# Screening films with (10-10) faces for a chosen ionisation energy

Which of 10 films with (10-10) faces has an ionisation energy of 5.033 eV, within 0.070 eV? We calculate the ionisation energy one candidate at a time with LDA in CP2K 2026.2. Geometries were taken from an earlier relaxation with r2SCAN.

The table lists the band gap of each candidate from earlier calculations.

| candidate | crystal structure | film | band gap (eV) |
|---|---|---|---|
| ZnTe(10-10) | P6_3mc | 3.7 Å | 1.927 |
| Ge3Sn(10-10) | P-3m1 | 7.2 Å, H-capped | 0.651 |
| Cs2ScCoBr6(10-10) | P-3m1 | 13.1 Å | 0.632 |
| Al5GaN6(10-10) | P31m | 14.1 Å | 3.034 |
| InSb(10-10) | wurtzite | 8.0 Å | 0.683 |
| Al2GaB3N6(10-10) | P31m | 4.3 Å | 1.799 |
| SiC(10-10) | P6_3mc | 5.3 Å, H-capped | 3.204 |
| Cs2MgCdBr6(10-10) | P-3m1 | 6.6 Å | 3.369 |
| MgTe(10-10) | wurtzite | 11.9 Å | 2.294 |
| AlGaInAs3(10-10) | P6_3mc | 7.1 Å | 0.926 |

Among films with (10-10) faces, band gap and ionisation energy mostly rise together: a larger band gap tends to mean a higher ionisation energy. This guides our choice.

We calculate InSb(10-10) first and get 4.779 eV. That falls short. A larger band gap should help, so we take AlGaInAs3(10-10) with 0.926 eV. It yields 4.999 eV. The result meets the target of 5.033 eV, so this is our crystal.